## Searching crystals that contain aluminium for a target longitudinal speed of sound

This part of the data set looks for a crystal among 12 crystals that contain aluminium whose longitudinal speed of sound is 7.13 km/s, to within 0.30 km/s. Candidates are calculated one after the other with AM05 in VASP 6.6.1. The following table lists the candidates together with their volume per atom, which earlier calculations had already provided.

| candidate | volume per atom (Å³) |
|---|---|
| InAlN2 (P-4m2) | 12.773 |
| Al3SbAs2 (I-4m2) | 25.044 |
| AlAgTe2 (P3m1) | 26.251 |
| Mg2AlCuSe4 (I-42m) | 23.841 |
| AlGa2As3 (I-4m2) | 22.875 |
| AlN (rock salt) | 8.257 |
| Al2NiRu (P4/mmm) | 12.518 |
| AlN (zinc blende) | 10.484 |
| AlN (wurtzite) | 10.451 |
| AlN (P6_3/mmc) | 9.763 |
| AlRu2Ge (P4/mmm) | 13.164 |
| AlGa2Sb3 (I-4m2) | 29.025 |

Since earlier results for crystals that contain aluminium show that those with a larger volume per atom mostly have a lower longitudinal speed of sound, the volume per atom served as a guide in choosing the next candidate.

For Mg2AlCuSe4, the first crystal tried, the result is 4.58 km/s.

Being below the target, this calls for a smaller volume per atom. The next candidate is therefore AlRu2Ge, whose volume per atom of 13.164 Å³ leads to 6.45 km/s.

A linear estimate from the last two results suggests a volume per atom of about 9.281 Å³. Among the crystals not yet calculated, AlN (P6_3/mmc) is the closest, at 9.763 Å³, and its result is 10.44 km/s.

Drawing a straight line through the two most recent results places the target near a volume per atom of 12.584 Å³. The nearest remaining candidate is Al2NiRu (12.518 Å³), which yields 6.94 km/s.

With this the search ended, since this crystal meets the target of 7.13 km/s, after four runs in total.